# Choosing among crystals of space group R3m that contain phosphorus by volume per atom

Among 12 crystals of space group R3m that contain phosphorus, which one has a volume per atom of 24.0 Å³, to within 0.5 Å³? Each candidate is calculated in turn with LDA, using VASP.

We already know the mean atomic mass of all the candidates. The values are listed below.

```
candidate   mean atomic mass (u)
B2SbP                       43.6
Al5AsP4                     33.4
AlSbAsP                     63.7
AlIn3As3P                   78.4
In5SbAs2P2                  90.8
Ga4InP5                     54.9
Al4SbAs2P                   51.3
Ga3InSbP3                   67.3
Al2PN                       24.7
GaAlP2                      39.7
In5Sb2As2P                  99.8
Ga5Sb2As2P                  77.3
```

Among crystals of space group R3m that contain phosphorus, a higher mean atomic mass has mostly gone with a larger volume per atom in earlier results. This helps us decide which candidate to try.

1. The search begins with Ga3InSbP3, for which the result is 22.8 Å³.
2. This is too low, so the next candidate should have a higher mean atomic mass: Ga5Sb2As2P, with 77.3 u. It gives 23.8 Å³.

That matches the target of 24.0 Å³ within the tolerance, and the search is complete after two runs.